Calculations with PBEsol in VASP are used to find the biaxial strain in the (0001) plane at which the density of Ga2InP3 (P3m1) comes to 4.31 g/cm³, within 0.01 g/cm³. Runs are possible at 0, +0.5, +1 and +1.5 %, and not at any setting in between.

The first run, at 0 %, gives 4.41 g/cm³. Here the value is too high, and stretching a crystal usually lowers its density. This points to +0.5 % as the next setting, which yields 4.37 g/cm³. Moving on in the same direction, the next run at +1 % gives 4.34 g/cm³. The last two results, joined by a straight line, reach the target at about +1.50 %. A run at +1.5 %, the nearest setting, gives 4.31 g/cm³. The result lies within the tolerance, and the search stops here.